The aim is to identify the strain along [111] under uniaxial stress for which NaI (rock salt) exhibits a volume per atom of 33.397 Å³ within 0.030 Å³. The calculations employ r2SCAN as implemented in GPAW 26.7.0. Calculations could be carried out only at -4.5, -3, -1.5 and 0 %.

An initial calculation at 0 % yields 33.809 Å³. The value obtained so far is too high. Since stretching a crystal usually gives it more volume, the next run used -1.5 %, which gave 33.609 Å³. The straight line through the preceding two runs meets the target at roughly -3.1 %. At the nearest available setting, -3 %, the result is 33.417 Å³. This value lies within the tolerance, and the search therefore ends after three runs.